Formation energy screening across crystals that contain tin

Target: formation energy equal to -1.76 eV/atom within 0.09 eV/atom, among 11 crystals that contain tin. Method PBE+U, code VASP, one candidate per run. For reference, here is the volume per atom of every candidate, taken from earlier calculations:

```
candidate              volume per atom (Å³)
Na2MnSnO4 (Pmn2_1)                     15.8
Na2CoSnO4 (Pc)                         15.2
EuPtSn (Pnma)                          24.4
NaNiSnF6 (P321)                        13.6
LiEuSn (P6_3mc)                        27.8
SrCr2SnO6 (Amm2)                       11.9
Rb2Mn3SnO9 (P6_3/m)                    16.9
Ba2MnSn2O7 (P-42_1m)                   19.2
Gd12Co6Sn (Im-3)                       25.0
EuCu5Sn (P6_3/mmc)                     16.6
Gd4Mn3Ga8Sn8 (P4/mmm)                  21.6
```

For crystals that contain tin, previous results show a trend: larger volume per atom, mostly higher formation energy. The choice of candidates follows it. The first run, for Na2MnSnO4, gives -1.96 eV/atom. Too low. Moving to a larger volume per atom, I ran Rb2Mn3SnO9 (volume per atom 16.9 Å³) and got -1.77 eV/atom. That is close enough to -1.76 eV/atom to be within the tolerance, so this crystal is the one sought.